## Finding a crystal of the right shear modulus among crystals that contain europium

The question is which of 16 crystals that contain europium has a shear modulus of 91.1 GPa to within 3.0 GPa. The shear modulus is obtained candidate by candidate from MACE-MPA-0 calculations in MACE 0.3.16. Earlier calculations provide the formation energy for each of the candidates, which we collect in the table below.

```
candidate,structure,formation energy (eV/atom)
Eu2ZnAl3,R-3m,-0.3835
Eu3LuCd2Hg2,P-4m2,-0.4179
LaEuO3,P3m1,-3.2249
EuZnCdP2,P3m1,-0.6566
SrEuTeSe,R3m,-1.8880
EuRh2SiAs,Cmcm,-0.9482
CaEuTi2O6,P4/mmm,-3.2599
EuLu3Cd2Hg2,P-4m2,-0.3818
SrEuTi2O6,P4/mmm,-3.2947
BaEuTi2O6,P4/mmm,-3.2621
Eu2TiSnO6,P4/mmm,-2.7837
EuGd2O3,Imm2,-2.9163
EuAgPdAs2,P4/nmm,-0.6829
EuTi2PbO6,P4/mmm,-2.8778
EuTe,rock salt,-1.7142
Eu2Al5GaPt2,Amm2,-0.7854
```

For crystals that contain europium, earlier results indicate that the formation energy and the shear modulus mostly move in opposite directions, with a higher formation energy going with a lower shear modulus. We let this guide the search. For the first candidate, EuLu3Cd2Hg2, the calculation gives 26.5 GPa. Since the result is below the target, we turn to a crystal with a lower formation energy, namely Eu2TiSnO6 (-2.7837 eV/atom). It gives 90.8 GPa. The search is thus finished after two runs, since this crystal is the one we set out to find.